## Which of the crystals of the Cu3Au type has the wanted density

The question is which of the 14 crystals of the Cu3Au type reaches a density of 7.923 g/cm³ within 0.400 g/cm³. Each candidate gets its own calculation with MACE-MPA-0 in MACE 0.3.16. The mean atomic mass of each candidate is listed below. These values are already known.

| candidate | mean atomic mass (u) |
|---|---|
| AgPt3 | 173.28 |
| Rh3Ru | 102.45 |
| AgPd3 | 106.78 |
| TaW3 | 183.12 |
| Co3Ru | 69.47 |
| ScPd3 | 91.05 |
| NbAl3 | 43.46 |
| FeCu3 | 61.62 |
| CuAu3 | 163.61 |
| YTl3 | 175.51 |
| CeZr3 | 103.45 |
| AgPb3 | 182.37 |
| Fe3Co | 56.62 |
| CoNi3 | 58.75 |

Earlier results for crystals of the Cu3Au type show that a higher mean atomic mass mostly goes with a higher density. This guides the choice among the candidates. AgPd3 goes first and gives 11.093 g/cm³. The result is above the target, so a crystal with a lower mean atomic mass comes next. This is Co3Ru, with 69.47 u. Its result is 9.831 g/cm³. Since this exceeds the target, the search moves to a lower mean atomic mass. NbAl3 has 43.46 u and gives 4.537 g/cm³. Joining the last two results with a straight line gives a target mean atomic mass of about 60.10 u. Next is CoNi3, the closest left at 58.75 u. It gives 8.906 g/cm³. A straight line through the last two results reaches the target at a mean atomic mass near 55.31 u. The closest candidate still left is Fe3Co (56.62 u), which gives 7.990 g/cm³. This crystal meets the target of 7.923 g/cm³. The search stops here.